**Tuning the strain normal to the plane of MnGe (P2_13) by biaxial strain in the (001) plane**

MnGe (P2_13), strain normal to the plane. Want -0.6 %, within 0.1 %. Will scan biaxial strain in the (001) plane. PBEsol calculations in VASP. The available settings are -1.5, -0.75, +0.75 and +1.5 %. Nothing in between can be run.

At +0.75 % the value is -0.4 %.

The result is too high. From physics, a crystal that is stretched in a plane usually gets thinner across it. So the search goes to +1.5 %. It gives -0.9 %.

The search ends here. The results for +0.75 % and +1.5 % bracket -0.6 %, but both miss the tolerance. +0.75 % comes closest with -0.4 %. A line through the two results hits -0.6 % near +1.05 %.